**Which strain along [001] under uniaxial stress gives TiPt2SnS8 (C2/m) the wanted volume per atom**

I want to know at which strain along [001] under uniaxial stress the volume per atom of TiPt2SnS8 (C2/m) reaches 20.304 Å³, within 0.010 Å³. I answer this with PBEsol calculations in VASP. The available runs cover -0.8, 0, +0.8 and +1.6 % and nothing in between.

I start at 0 % and get 20.388 Å³.

At this point the value was too high, and it is known that stretching a crystal usually gives it more volume. Following that, I tried -0.8 %, which gave 20.301 Å³.

That is close enough, so no further runs were needed.